Screening crystals of the WC type by c-axis phonon-limited resistivity at 300 K

We searched 14 crystals of the WC type for one with a c-axis phonon-limited resistivity at 300 K of 21.5 μΩ cm, within 0.7 μΩ cm, computing the c-axis phonon-limited resistivity at 300 K of each candidate in turn with r2SCAN in the unnamed code.

The Fermi velocity of every candidate is available from earlier calculations and is collected here.

```
candidate  mean Fermi velocity (×10⁵ m/s)
TiAl                                3.143
VS                                  3.534
PtRu                                3.730
ZnPt                                8.048
LiAg                               10.560
LiPd                                8.081
MoSb                                5.607
CuAg                               11.645
WGe                                 5.118
NbS                                 5.712
CuPt                                7.891
MoGe                                4.338
RhRu                                4.707
MoN                                 6.469
```

The choice is guided by earlier results for crystals of the WC type, in which a higher Fermi velocity mostly came with a lower c-axis phonon-limited resistivity at 300 K. The first candidate is CuPt, whose c-axis phonon-limited resistivity at 300 K comes out as 7.5 μΩ cm. This is too low, so we turned to a crystal with a lower Fermi velocity: MoSb, whose Fermi velocity is 5.607 ×10⁵ m/s, gives 22.2 μΩ cm. The target, 21.5 μΩ cm, is thus matched within the tolerance, and the search ends with this crystal after two runs.